## Picking out one of the sheets that contain sulfur by its band gap

The aim is to find, among 9 sheets that contain sulfur, a crystal whose band gap is 1.20 eV to within 0.03 eV. Each candidate is calculated in turn with PBE+D3(BJ) using SIESTA. The table below lists the mean nearest-neighbour distance for each candidate, taken from earlier calculations.

```
candidate                  form  mean nearest-neighbour distance (Å)
Bi2Te2S                2 layers                                3.028
BiSbS3             single layer                                2.714
Bi3SbS6            single layer                                2.759
BiSbTe2S   parallel, Te over Sb                                2.952
Al2SeS             single layer                                2.401
GeSeS                  4 layers                                2.506
Sn3Se5S                2 layers                                2.697
Ga2SeS                 4 layers                                2.431
SnS2                   4 layers                                2.610
```

Since earlier results for sheets that contain sulfur show that a larger mean nearest-neighbour distance mostly comes with a smaller band gap, that relation is used to decide which candidate to try.

The search begins with BiSbTe2S, for which the band gap is 0.55 eV. That is too low, so the next candidate should have a mean nearest-neighbour distance that is smaller: BiSbS3, with 2.714 Å. It gives 0.83 eV. Being too low, this calls for a candidate with a mean nearest-neighbour distance that is smaller. SnS2, at 2.610 Å, gives 1.19 eV. That matches the target of 1.20 eV, and the search ends after three runs.